For Mg2ZnO3 (P-3m1), a band gap of 5.82 eV is wanted, within 0.02 eV. The biaxial strain in the (0001) plane that gives it is found from PBE0@PBE calculations in GPAW. A separate method, r2SCAN, was used earlier to relax the structures. Calculations can be carried out at -2.4, -1.2, 0, +1.2 and +2.4 %, and at no other settings.

First, +2.4 % is tried. It gives 5.38 eV. Too low a value was returned by the first run. That run had been made at an extreme setting. For this reason the remaining candidates all lie on one side, and 0 % is taken next. The result is 5.61 eV.

A straight line through the last two results points to about -2.2 %. The closest available setting, -2.4 %, gives 5.81 eV. The tolerance is met, so no further runs are needed.

A summary of every run is given in the following table, in the order of calculation.

| strain (%) | band gap (eV) |
|---|---|
| 2.4 | 5.38 |
| 0 | 5.61 |
| -2.4 | 5.81 |